Using PBEsol in FLEUR MaX-R8.1, we looked for the strain along [11-20] under uniaxial stress at which the minimum direct gap of AlN (wurtzite) equals 4.091 eV to within 0.008 eV. The calculations can only be carried out at -2.25, -1.5, -0.75 and 0 %, so the answer has to come from among these settings.

Starting from −1.5 %, the result is 4.200 eV.

Because the result is too high and the trend is not yet known, a second calculation follows at 0 %, with 4.094 eV.

The result is within the tolerance, which completes the search after two runs.